**Dependence of the volume per atom of MgO (rock salt) on biaxial strain in the (111) plane**

At what biaxial strain in the (111) plane does MgO (rock salt) have a volume per atom of 9.12 Å³, within 0.02 Å³? Calculations with SevenNet-0+D3(BJ) in SevenNet answer this. The data cover the settings -3.6, -2.4, -1.2 and 0 % and no others.

At 0 %, the starting point, the result is 9.28 Å³. Given that stretching a crystal usually gives it more volume, and that the present result is too high, the search continues with -1.2 %. The value there is 9.11 Å³. With that, the result lies within the tolerance, and the search stops after two runs. An exact value of 9.12 Å³ corresponds, by interpolation, to about -1.13 %.